Tuning the product of resistivity and mean free path of LaCu2 (P6/mmm) by pressure

The pressure at which LaCu2 (P6/mmm) has a product of resistivity and mean free path of 11.009 ×10⁻¹⁶ Ω m² (tolerance 0.040 ×10⁻¹⁶ Ω m²) is determined from a series of r2SCAN calculations with the unnamed plane-wave code. Calculations are available only at 0, 2.5, 5, 7.5 and 10 GPa.

The first run, at 0 GPa, gives 11.335 ×10⁻¹⁶ Ω m². Run 1 was placed at a boundary setting and returned a value above the target. All remaining candidates lie on one side of it. The next run, at 2.5 GPa, returned 10.994 ×10⁻¹⁶ Ω m². This satisfies the tolerance for the target value 11.009 ×10⁻¹⁶ Ω m², and the search ends after two runs. Interpolation between the runs puts the exact value of 11.009 ×10⁻¹⁶ Ω m² at about 2.39 GPa.